Tuning the change in volume per atom of Si3N4 (I-43d) by adjusting the pressure

At what pressure does the change in volume per atom of Si3N4 (I-43d) reach -4.11 %, to within 0.20 %? Calculations with SevenNet-0 in SevenNet 0.13.0 answer the question. Only certain settings are open to the calculations here, namely 4, 8, 12 and 16 GPa.

A first calculation at 16 GPa comes out at -5.54 %.

The search began at an extreme setting, and the result came out too low. That leaves settings on one side only. Trying 8 GPa next gives -2.90 %.

The linear estimate from the two latest runs is about 11.7 GPa. Running at 12 GPa, the nearest possible setting, gives -4.24 %.

This falls within the tolerance of the target, and the search ends after three runs.